Using the unnamed code with r2SCAN+SOC, we search for the biaxial strain in the (001) plane at which BaHf2PbO6 (P4/mmm) has an effective electron mass of 0.86 mₑ, to within 0.01 mₑ. Runs can be done at -2.4, -1.6, -0.8 and 0 %, but not at any setting in between or beyond.

A first calculation at 0 % yields 1.04 mₑ. Starting at one end of the range gave a value above what we want. From here the search can only go one way, so we try −0.8 %. The result is 0.98 mₑ.

A linear estimate from the last two runs points to about −2.40 %. We use −2.4 %, the nearest setting we can run, and obtain 0.86 mₑ. This lies within the tolerance, and we stop here after three runs.

The table below lists every run described above, in the order in which they were made.

```
strain (%)  electron mass (mₑ)
0                         1.04
−0.8                      0.98
−2.4                      0.86
```